Among 13 bromine-doped crystals, we searched for one with a change in volume per atom of 0.88 % to within 0.10 %. Each candidate was calculated in turn with PBE as implemented in Quantum ESPRESSO. Previous calculations give the distance to the site's neighbours of all candidates. They are summarised in the table that follows.

```
candidate,crystal structure,defect,mean distance to neighbours (Å)
ZrTe,NiAs type,"Br-doped, cell of 36 atoms",2.918
BaClF,P4/nmm,"Br-doped, cell of 24 atoms",3.400
Re2MoO9,Cmmm,"Br-doped, cell of 24 atoms",2.269
BaCd2TeC,P3m1,"Br-doped, cell of 30 atoms",3.403
LaCl3,P6_3/m,"Br-doped, cell of 24 atoms",3.393
HfTiSn2S8,C2/m,"Br-doped, cell of 24 atoms",2.881
Zn3Cd2SeS4,R3m,"Br-doped, cell of 30 atoms",2.754
AgCl,rock salt,"Br-doped, cell of 32 atoms",2.864
Mg2TeSe,P-4m2,"Br-doped, cell of 32 atoms",2.819
Zn3Se2S,P3m1,"Br-doped, cell of 24 atoms",2.702
SnS2,Fd-3m,"Br-doped, cell of 24 atoms",2.925
Al2CS,R3m,"Br-doped, cell of 28 atoms",2.623
Co3Sn2S2,R-3m,"Br-doped, cell of 28 atoms",2.349
```

The search is guided by a trend seen in earlier results for bromine-doped crystals. In these, a larger distance to the site's neighbours is mostly accompanied by a smaller change in volume per atom.

For the first candidate, Br-doped Re2MoO9, the change in volume per atom came out as 5.99 %.

Since the value was above the target, we chose a crystal with a larger distance to the site's neighbours. The choice was Br-doped LaCl3, at 3.393 Å, which gave 0.98 %.

It is therefore the crystal that was looked for. The search required two runs.